Here the question is which of 15 crystals that contain scandium reaches a refractive index of 2.99 within 0.05, answered by calculating one candidate at a time with PBEsol in VASP. Listed below is the band gap for each candidate, as known from earlier calculations.

| candidate | band gap (eV) |
|---|---|
| ScInF6 (R-3) | 5.91 |
| Sc2AlInN4 (Cm) | 1.25 |
| Sr2ScTaO6 (Fm-3m) | 3.12 |
| ScGaP2 (P3m1) | 0.93 |
| ScAl2B3N6 (P31m) | 3.47 |
| RbScHf2O6 (P4/mmm) | 1.56 |
| Sc2SO2 (P6_3/mmc) | 1.94 |
| ScCuS2 (P3m1) | 0.76 |
| ScAl2InN4 (R-3m) | 1.45 |
| ScSbO4 (Cmmm) | 1.54 |
| Sc2O3 (P6/mmm) | 1.31 |
| ScNbO4 (P2/c) | 3.53 |
| ScTaO4 (P2_1) | 3.12 |
| ScAl3N4 (P3m1) | 3.01 |
| Sc2AlGaN4 (Cm) | 0.91 |

The choice of candidates was guided by earlier results for crystals that contain scandium, in which those with a larger band gap mostly show a lower refractive index.

1. To begin, ScGaP2 is taken, giving a refractive index of 3.21.
2. As the value is above the target, RbScHf2O6 is chosen next for its larger band gap of 1.56 eV, and it gives 2.12.
3. Below target. Next is Sc2AlInN4, chosen for its smaller band gap (1.25 eV), with the result 2.96.

Because this result lies within the tolerance, this crystal is the one sought, identified after three runs.